We want the pressure at which LaC2 (I4/mmm) has a c-axis Drude plasma energy of 6.74 eV, give or take 0.02 eV. The runs below use PBE in VASP 6.6.1. The settings available are 0, 2, 4, 6 and 8 GPa. No other values can be run.

The run at 0 GPa is the starting point, and it yields 6.39 eV. Too low on the first try, and that try was already at one end of the range. So the remaining candidates all lie on one side, and the next run uses 4 GPa, giving 6.52 eV.

Moving on in the same direction, to 8 GPa, gives 6.73 eV. That is within the tolerance, so the search stops here.